A search by effective electron mass among crystals of space group Fmmm

We search 11 crystals of space group Fmmm for one whose effective electron mass equals 0.729 mₑ within 0.020 mₑ. Each candidate in turn gets a calculation with PBEsol in VASP 6.6.1.

Earlier calculations give the band gap of each candidate, as the following table lists.

<table>
<tr><th>candidate</th><th>band gap (eV)</th></tr>
<tr><td>Ca3Mg5C16</td><td>1.66</td></tr>
<tr><td>HfSiO4</td><td>4.35</td></tr>
<tr><td>CsK3Pd2Cl8</td><td>1.58</td></tr>
<tr><td>SnSiO4</td><td>2.33</td></tr>
<tr><td>HfGeO4</td><td>3.95</td></tr>
<tr><td>Cs2AgAuBr2Cl4</td><td>0.46</td></tr>
<tr><td>Cs2Pb2I3Br2Cl</td><td>1.26</td></tr>
<tr><td>LaTaN2O</td><td>0.59</td></tr>
<tr><td>Rb2Pt3S4</td><td>1.33</td></tr>
<tr><td>BaTeSe</td><td>0.32</td></tr>
<tr><td>Ca7MgC16</td><td>1.64</td></tr>
</table>

Earlier results for crystals of space group Fmmm show that those with a larger band gap mostly have a larger effective electron mass, and this guides the choice of the next candidate. The first candidate, Cs2AgAuBr2Cl4, gives 0.225 mₑ. This is too low, so the next candidate has a larger band gap: SnSiO4, with 2.33 eV. It gives 0.524 mₑ. From a straight line through the last two results, the target corresponds to a band gap of about 3.61 eV. Of the crystals left, HfGeO4 (3.95 eV) fits best and returns 0.722 mₑ. That matches the target of 0.729 mₑ, and the search stops after three runs.